Search over pressure for TaC (rock salt). Goal: Debye temperature = 604.47 K within 0.70 K. Runs: LDA, VASP. Runs are available only at 0, 2.5, 5 and 7.5 GPa.

Run 1, at 0 GPa: 595.01 K.

Result of the first run is below the target. That run already sat at the limit of the range, so the search can only move one way. 5 GPa gives 604.54 K. This is within the tolerance around the target of 604.47 K, so the search ends here after two runs.